# Adjustment of thickness of a hydrogen-capped film with (001) faces to reach a set minimum direct gap for Ge (P4_32_12)

Calculations with PBE in GPAW were used to find at which thickness of a hydrogen-capped film with (001) faces the minimum direct gap of Ge (P4_32_12) came to 2.78 eV, within 0.07 eV. Only the settings 3.6, 5.3, 7.1 and 8.9 Å were open to calculation.

The run at 7.1 Å came first and gave 1.49 eV.

The result fell short of the target, but one run alone did not indicate the direction. A second run at 3.6 Å gave 2.74 eV.

With 2.74 eV at 3.6 Å, the target of 2.78 eV was met after two runs.